Exercise: which of 12 crystals of space group Imm2 that contain cobalt has a formation energy of −0.2228 eV/atom, within 0.0300 eV/atom? The formation energy is calculated with PBE in Quantum ESPRESSO, one candidate at a time.

Each candidate comes with a known mean atomic mass, shown in the table.

\begin{tabular}{lr}
\hline
candidate & mean atomic mass (u) \\
\hline
CoIrRu & 117.4 \\
Al7CoW4 & 81.9 \\
Fe3CoB4 & 33.7 \\
Co2Ni2RuSi10 & 41.1 \\
Co4S5F3 & 37.8 \\
Ta4Al7Co & 81.0 \\
Al2CoNi & 42.9 \\
YZrFe2Co2 & 68.3 \\
Al2CoRh & 54.0 \\
Co3Tc & 68.4 \\
Al2CoPt & 77.0 \\
YHfFe2Co2 & 82.8 \\
\hline
\end{tabular}

For crystals of space group Imm2 that contain cobalt, earlier results link the two properties: a higher mean atomic mass mostly comes with a higher formation energy. This tells us which candidate to try. The search begins with CoIrRu, which gives 0.0247 eV/atom. We are too high. A crystal with a lower mean atomic mass should help. YHfFe2Co2 has 82.8 u and gives −0.1990 eV/atom. The search ends here, since this crystal is the one we looked for.